# Tuning the mean nearest-neighbour distance of Zr2Hf2N3 (R3m) by biaxial strain in the (0001) plane

Runs with PET-OMat-S in UPET are used to find the biaxial strain in the (0001) plane at which Zr2Hf2N3 (R3m) reaches a mean nearest-neighbour distance of 2.2640 Å. A deviation of up to 0.0010 Å is accepted. The runs are limited to -0.8, 0, +0.8 and +1.6 %.

A run at +0.8 % comes first. It gives 2.2709 Å.

The current value is too high. The next setting follows from physics, because stretching a crystal usually moves its atoms apart. We choose -0.8 %. It yields 2.2571 Å.

By a linear estimate, the target lies at about 0.00 %. The next run is at 0 %, the nearest available setting. It yields 2.2639 Å.

The result lies within the tolerance. No further runs are needed.

The table gives each run in the sequence in which it was done.

```
strain (%)  mean nearest-neighbour distance (Å)
0.8                                      2.2709
-0.8                                     2.2571
0                                        2.2639
```